Step by step: choosing the biaxial strain in the (001) plane for a wanted density in MgCuSb (half-Heusler)

Our goal was a density of 5.800 g/cm³, within 0.009 g/cm³, for MgCuSb (half-Heusler). The question was which biaxial strain in the (001) plane gave this, and we found out by calculation with PBE in GPAW 26.7.0. We could only run calculations at -1.5, -0.75, 0, +0.75 and +1.5 %, so we limited the search to these settings.

Our first run was at 0 %. It gave 5.713 g/cm³. At this point the value was too low. We knew that stretching a crystal usually lowers its density, so we chose -0.75 % as the next setting, on the side that this pointed to. It gave 5.759 g/cm³. The last two runs defined a straight line, which met the target at about -1.42 %. We chose -1.5 % as the nearest setting, and it gave 5.804 g/cm³. This was within the tolerance, so the search stopped here.

To review the procedure, the table below shows every run in the order in which it was performed.

```
strain (%)  density (g/cm³)
0                     5.713
-0.75                 5.759
-1.5                  5.804
```